**Determination of the strain along [0001] under uniaxial stress at which TaWC2 (R-3m) attains a target volume per atom**

The aim was to find the strain along [0001] under uniaxial stress for which the volume per atom of TaWC2 (R-3m) equals 10.983 Å³ to within 0.010 Å³. To this end, PBE calculations were run with VASP 6.6.1. For this search, computations are limited to the settings 0, +1.2, +2.4 and +3.6 %.

A first calculation was made at 0 %, yielding 10.856 Å³. A value that is too low has been obtained up to this point. Since stretching a crystal usually gives it more volume, the setting +1.2 % is selected next, and the result is 10.910 Å³. Drawing a straight line through the last two points yields about +2.8 % for the target. The next run was therefore performed at +2.4 %, giving 10.964 Å³. The direction of the last step was correct, but a larger change was required. At +3.6 %, 11.017 Å³ was obtained. Between +2.4 % and +3.6 %, which are neighbours among the available settings, the target of 10.983 Å³ is passed, but neither of their results falls within the tolerance. The result closest to the target is that of +2.4 %, with 10.964 Å³. By a straight line between the two results, the target would be reached at about +2.8 %.